Among 11 crystals of space group Pm that contain phosphorus, one with a formation energy of −0.253 eV/atom, within 0.008 eV/atom, was searched for by calculating candidates one by one with PBE in Quantum ESPRESSO. Values of the volume per atom from earlier calculations are available for all candidates and are collected in the table below.

```
candidate     volume per atom (Å³)
Ga4SbAs2P                     24.5
GaIn5P6                       25.4
Al4SbAs2P                     24.4
Ga8As3P5                      21.9
Al2Ga2Sb2AsP                  26.0
Na2PH2Cl                      18.7
In8As3P5                      27.5
Ga6Sb3As2P                    26.2
AlGa3In4PN7                   14.6
K2PH4N                        18.7
In4SbAs2P                     30.4
```

Among crystals of space group Pm that contain phosphorus, a larger volume per atom has mostly gone with a higher formation energy in earlier results. The search was guided by this relation.

With Ga8As3P5 as the first candidate, the formation energy is −0.381 eV/atom.

Next, Al2Ga2Sb2AsP was chosen for its larger volume per atom of 26.0 Å³, since the previous value was too low. It yields −0.255 eV/atom.

After two runs, Al2Ga2Sb2AsP gives −0.255 eV/atom, which meets the target of −0.253 eV/atom.